# Adjustment of share of Se replaced by S to meet a lattice parameter b specification for SiGeSn2Se8 (single layer)

Question: at which share of Se replaced by S does the lattice parameter b of SiGeSn2Se8 (single layer) reach 12.113 Å, within 0.030 Å? Calculations with PBEsol+D3(BJ) in SIESTA are used to answer it. Only the following settings can be checked: 0, 25, 50, 75 and 100 %.

Run 1 was made at 50 % and gave 12.401 Å. That is too high, and one run does not show which way to go. A second run at 75 % gives 12.272 Å.

The last step went the right way but not far enough, so 100 %, further on, is next. It gives 12.133 Å. This lies within tolerance of the target of 12.113 Å, and the search ends after three runs.